## A search over crystals of space group Immm for a target Debye temperature

Here is the question. Which of these 8 crystals of space group Immm has a Debye temperature of 461 K, within 7 K? We calculate the Debye temperature one candidate at a time, with SevenNet-0+D3(BJ) in SevenNet 0.13.0.

Each candidate comes with a known mean atomic mass. The table shows these values.

| candidate | mean atomic mass (u) |
|---|---|
| Zr2HfSiO8 | 43.08 |
| Lu2InN3 | 84.46 |
| Ga2InN3 | 49.38 |
| Y2InN3 | 55.78 |
| HfTi2SiO8 | 35.86 |
| Hf2TiSnO8 | 54.30 |
| Sc2InN3 | 41.13 |
| Al2InN3 | 35.13 |

Earlier results for crystals of space group Immm show a trend. Those with a higher mean atomic mass mostly have a lower Debye temperature. We use this to guide the choice. The search begins with Ga2InN3. Its Debye temperature is 518 K. Above target. We go to Y2InN3, with its higher mean atomic mass of 55.78 u, and get 465 K. This meets 461 K within the tolerance. So the search has found its crystal.